Finding the pressure that gives Hf3Ti4N7 (R-3m) the wanted volume per atom

We want the pressure at which Hf3Ti4N7 (R-3m) has a volume per atom of 10.044 Å³, within 0.030 Å³. The calculations for this are done with PET-OMAD-S in UPET. We can only run the calculations at the following settings: 0, 4, 8 and 16 GPa. Values in between are not available.

The calculation at 0 GPa comes first and gives 10.194 Å³. The value so far is too high. Since pressure lowers the volume per atom, the next run uses 4 GPa, and it gives 10.040 Å³. This falls within the tolerance, so the search is finished. For exactly 10.044 Å³, interpolation between the runs gives a setting of about 3.90 GPa.